For BaHg (CsCl type), the biaxial strain in the (001) plane is varied until the density comes within 0.020 g/cm³ of 7.768 g/cm³. All runs use PBE+D4 in CP2K 2026.2. The settings that can be computed are -1, 0, +1 and +2 %.

The search starts at +2 %. The result there is 7.678 g/cm³.
So far the result is too low. Since stretching a crystal usually lowers its density, the search moves to 0 %. The value there is 7.881 g/cm³.
By a straight line through the last two results, the target lies at about +1.1 %. +1 % is the nearest setting that can be used. It gives 7.780 g/cm³.
This lies close enough to the target of 7.768 g/cm³. The search stops after three runs.